## Finding the share of Ge replaced by Si for a target mean nearest-neighbour distance in GeSnO4 (Cmmm)

This search concerns GeSnO4 (Cmmm) and its mean nearest-neighbour distance. The target is 1.8742 Å, with a tolerance of 0.0030 Å. The setting to vary is the share of Ge replaced by Si, and the runs use MACE-MPA-0 in MACE. The only settings that can be computed are 0, 25, 50, 75 and 100 %.

We begin with a run at 25 %. This gives 1.9148 Å. This is too high. With one run, the right direction is unknown. The second run uses 75 %. Its result is 1.8657 Å. The results at 25 % and 75 % bracket the target. So 50 %, between these two, is tried next. It gives 1.8802 Å. The search ends without a match. The target 1.8742 Å falls between the results of the neighbouring settings 50 % and 75 %. Neither lies within the tolerance. The best of the two is 50 %, at 1.8802 Å. Interpolating linearly, the target would be reached near 60 %.